**The density of crystals of space group P-3m1 and the search for a target value**

The search is among 11 crystals of space group P-3m1. The target is a density of 5.925 g/cm³, within 0.200 g/cm³. Calculations are made singly, with r2SCAN in VASP. The mean atomic mass of each candidate is available beforehand. It is shown here.

| candidate | mean atomic mass (u) |
|---|---|
| SnSiO4 | 35.1 |
| VMo3N4 | 49.4 |
| Cs2PtC2 | 97.0 |
| TiTa5C6 | 85.4 |
| ScAl2GaO6 | 26.5 |
| ZnCd5O6 | 60.3 |
| LaAl2BiO6 | 49.8 |
| Cr6GeSn | 62.9 |
| Sc3C2Cl | 32.4 |
| AlInCu2O4 | 41.6 |
| SrAl2GaSi | 47.9 |

The choice is guided by earlier results for crystals of space group P-3m1. In these, a higher mean atomic mass mostly went with a higher density.

For LaAl2BiO6, taken first, a density of 6.274 g/cm³ is found. Too high a value is found. Next comes VMo3N4, whose mean atomic mass is lower, at 49.4 u. The result is 8.446 g/cm³. For VMo3N4, the value moved the wrong way. The mean atomic mass is therefore not the only factor. The search goes on. To bring the value down, a lower mean atomic mass was needed. Sc3C2Cl, with a mean atomic mass of 32.4 u, came next and gave 3.563 g/cm³. The last two results are joined by a straight line. It meets the target near a mean atomic mass of 40.6 u. So AlInCu2O4 is taken, at 41.6 u, and gives 5.862 g/cm³. This is the crystal that was looked for, and the search ends.